# A crystal with a set electron affinity among films that contain tin

10 films that contain tin are candidates. Target electron affinity: 4.78 eV, within 0.10 eV. Each is calculated in turn with PBEsol in VASP. Earlier calculations give the mean nearest-neighbour distance of each candidate:

| candidate | crystal structure | film | mean nearest-neighbour distance (Å) |
|---|---|---|---|
| SnPb4Se5(100) | I4/mmm | 8.6 Å | 2.8380 |
| GeSn2Te2Se(11-20) | P3m1 | 4.3 Å | 2.7481 |
| Sn3PbO8(100) | Cmmm | 10.2 Å | 2.0446 |
| PbSnS2(010) | Amm2 | 10.2 Å | 2.5862 |
| Cd2SnPb2S5(11-20) | R3m | 4.0 Å | 2.5617 |
| Sn2TeSe(11-20) | R-3m | 4.3 Å | 2.7942 |
| Sn3N4(0001) | P6_3/m | 6.9 Å | 2.0619 |
| KSn2AsBr2(11-20) | P-6m2 | 4.2 Å | 2.8584 |
| HfSnS4(110) | – | 8 Å, S at the surface | 2.4386 |
| Ge2SnN4(010) | P2_1/m | 4.8 Å | 1.8320 |

For films that contain tin, earlier results link a larger mean nearest-neighbour distance mostly to a smaller electron affinity, which guides the next choice. First candidate: Cd2SnPb2S5(11-20), electron affinity 3.22 eV. The value lies below the target, and a candidate with a smaller mean nearest-neighbour distance is taken: Sn3PbO8(100) (2.0446 Å), which gives 6.76 eV. Linear estimate from the last two results: mean nearest-neighbour distance about 2.3338 Å. Closest remaining is HfSnS4(110), at 2.4386 Å, giving 5.29 eV. The search stops here. Judging by the results so far and the rule that guided the search, the wanted crystal has a mean nearest-neighbour distance between 2.4386 Å and 2.5617 Å. None of the candidates not yet tried is in that range. The closest so far is HfSnS4(110), with 5.29 eV.